# Reaching a chosen volume per atom in SrPb3 (Cu3Au type) by adjusting biaxial strain in the (111) plane

The question here concerns SrPb3 (Cu3Au type): what biaxial strain in the (111) plane brings its volume per atom to 31.0 Å³, give or take 0.1 Å³? Calculations with SCAN, carried out in VASP, provide the answer. The calculations, however, can only be carried out at 0, +1, +2 and +3 %, and at no other settings.

At +2 %, the initial run gives a value of 31.8 Å³. The result up to this point is too high. It is known that stretching a crystal usually gives it more volume, so the setting has to be shifted accordingly, and with 0 % the calculation gives 31.0 Å³. Since this is within the tolerance, no further runs are needed, and the search ends after two runs.